In this example, the question is at which strain along [110] under uniaxial stress the volume per atom of Ca3PbO (Pm-3m) reaches 22.92 Å³, within 0.02 Å³. To answer it, we run calculations with r2SCAN in VASP 6.6.1. You cannot pick any value you like here. Runs are possible at -1, 0, +1 and +2 %, and at no other settings.

The first calculation, at 0 %, gives 22.76 Å³.

So far the value is too low. Since stretching a crystal usually gives it more volume, the next setting should lie on the side this points to, so we try +1 %. It gives 22.92 Å³. Since this lies within the tolerance, no further runs are needed.